At which biaxial strain in the (0001) plane does the mean nearest-neighbour distance of Sr2IBrCl2 (R3m) reach 3.0996 Å, within 0.0020 Å? We answer this with PBE calculations in VASP. Runs are possible only at 0, +1.2, +2.4 and +3.6 %.

The first run, at 0 %, gives 3.0550 Å.

The current result is too low. It is known that stretching a crystal usually moves its atoms apart. This points to +2.4 %, which gives 3.0877 Å.

A straight line through the last two runs reaches the target at about +3.3 %. The nearest available setting is +3.6 %. It gives 3.0985 Å.

This lies within the tolerance. The search stops here, after three runs.

Table of all runs, in the order carried out:

| strain (%) | mean nearest-neighbour distance (Å) |
|---|---|
| 0 | 3.0550 |
| 2.4 | 3.0877 |
| 3.6 | 3.0985 |